Searching point defects in crystals that contain carbon for a given defect formation energy

The question is which of 11 point defects in crystals that contain carbon has a defect formation energy of 0.9 eV, within 0.2 eV. The defect formation energy is calculated with PET-OMAD-S in UPET 0.3.1, for one candidate at a time.

The table below lists the outward shift of the neighbours of each candidate. These values come from earlier calculations.

```
candidate  crystal structure                                              defect  mean outward shift of neighbours (Å)
TiTa2C3                 Immm                 Ti-on-Ta antisite, cell of 30 atoms                                 -0.02
MgHfOs2C4               P4mm           C vacancy (site 2 of 4), cell of 31 atoms                                 -0.12
Zr3CN2                I4/mmm  Zr vacancy (next to 4 C and 2 N), cell of 29 atoms                                  0.07
Ta2Nb2CN3               P3m1                   N-on-C antisite, cell of 32 atoms                                  0.02
Ta6C2N                  P312           C vacancy (site 2 of 2), cell of 26 atoms                                  0.00
Nb3CN2                 P-6m2          Nb vacancy (next to 6 N), cell of 23 atoms                                  0.12
Hf5CN4                  R-3m          Hf vacancy (site 3 of 3), cell of 29 atoms                                  0.09
HfTaC2                  R-3m                 Hf-on-Ta antisite, cell of 28 atoms                                  0.03
TaC                rock salt                        Ta vacancy, cell of 31 atoms                                 -0.01
Si4Ge3C                P-43m                  C-on-Ge antisite, cell of 32 atoms                                 -0.37
Si3GeSnC3               P3m1                        Ge vacancy, cell of 31 atoms                                 -0.40
```

Earlier work on point defects in crystals that contain carbon gives a rule. A larger outward shift of the neighbours mostly means a higher defect formation energy. The search follows this rule.

The search starts with the Zr vacancy in Zr3CN2. It gives 6.1 eV. Since this is too high, the C-on-Ge antisite in Si4Ge3C is chosen next. Its outward shift of the neighbours, -0.37 Å, is smaller. It gives 0.8 eV. So this crystal meets the target of 0.9 eV. The search stops.